The task is to find, among 9 crystals that contain tellurium, a crystal whose effective hole mass is 0.114 mₑ to within 0.020 mₑ. Each candidate is calculated in turn with PBE, using FLEUR. All calculations start from structures that were relaxed with PBEsol in a previous step.

Earlier calculations already give the band gap for each candidate, as listed in the following table.

```
candidate,structure,band gap (eV)
K2TeBr3Cl3,R3m,2.12
In2CdTe4,I-4,0.90
K2AlInTe4,I-42m,1.28
NaCdCuTe2,P-4m2,0.36
GeTe,R3m,0.40
ZnBeTeSe,P3m1,1.43
LiSbTe2,P-3m1,0.59
MgCdHgTe3,P3m1,0.38
Ba4GeTe4Se,R3m,0.82
```

Earlier results for crystals that contain tellurium show that those with a larger band gap mostly have a larger effective hole mass, and we use this to guide the choice of candidates. As a first candidate we take ZnBeTeSe, which gives 0.333 mₑ. Since we are above the target, the next candidate should have a smaller band gap. We choose K2AlInTe4, whose band gap is 1.28 eV, and get 0.612 mₑ. Against our expectation, the result for K2AlInTe4 moved away from the target, a reminder that the band gap is only a rough guide. The search continues. Because the value is above the target, we look for a smaller band gap and take LiSbTe2 (0.59 eV). Its result is 0.276 mₑ. Because the value is above the target, we look for a smaller band gap and take MgCdHgTe3 (0.38 eV). Its result is 0.108 mₑ. The search among the crystals is complete, since this one meets the target of 0.114 mₑ.